Selection from crystals that contain hafnium by formation energy

The search covers 17 crystals that contain hafnium, with a target formation energy of −2.71 eV/atom and a tolerance of 0.10 eV/atom. The formation energy of one candidate at a time is calculated with r2SCAN in GPAW 26.7.0. Each candidate is listed below with its mean atomic mass, which is already known.

```
candidate	structure	mean atomic mass (u)
HfTi4NbN6	P3m1	45.58
HfC	zinc blende	95.25
ZrHf3Si8	Amm2	70.95
HfBN2Cl	I-4m2	50.55
Hf2NbVN4	Cm	69.61
ZrHf5N6	C2/m	88.98
HfSiGeSnO8	Cmm2	43.83
ZrHfN2	R-3m	74.43
HfC	P6_3mc	95.25
BaCaZrHfO6	Pm	54.31
SrCaHfPbO6	F-43m	60.94
Ba2HfTiO6	P4/mmm	59.70
ZrHf2MoO8	P-42m	56.01
HfTaC2	P2/m	95.87
HfSnPb2O6	Pmm2	80.76
KHf2BiO6	Amm2	70.11
HfTiSn2S8	C2/m	60.02
```

Among crystals that contain hafnium, those with a higher mean atomic mass have mostly had a higher formation energy in earlier results, and the search uses this as a guide.

1. For HfC (zinc blende), the first candidate, the formation energy comes out as −0.50 eV/atom.
2. The value lies above the target, so ZrHf2MoO8, whose mean atomic mass is lower at 56.01 u, is calculated next. It gives −3.29 eV/atom.
3. The linear estimate from the last two results is a mean atomic mass of about 64.17 u. SrCaHfPbO6, with 60.94 u, is the nearest remaining candidate. Its result is −2.65 eV/atom.

The result agrees with the target of −2.71 eV/atom within the tolerance. The search ends with this crystal.